Goal: a uniaxial stress of -2.16 GPa for SrCaZrTiO6 (I-4), within 0.40 GPa, by choosing the strain along [100] under uniaxial stress. Method: PET-MAD-S 1.6+D3(BJ), run in UPET. Runs are available only at -2, -1, +1 and +2 %.

The starting point is +2 %. There the value is 4.24 GPa.

At this point the value is too high. A known fact helps here: more stretching needs more tensile stress. It points the search toward +1 %. The value for +1 % is 2.16 GPa.

Draw a straight line through the last two results. It meets the target near -1.1 %. We run the nearest setting, -1 %, and get -2.19 GPa.

That result is close enough to the target of -2.16 GPa. The search stops here.

Here is the full list of runs, in the order in which they were made.

```
strain (%)  uniaxial stress (GPa)
2                            4.24
1                            2.16
-1                          -2.19
```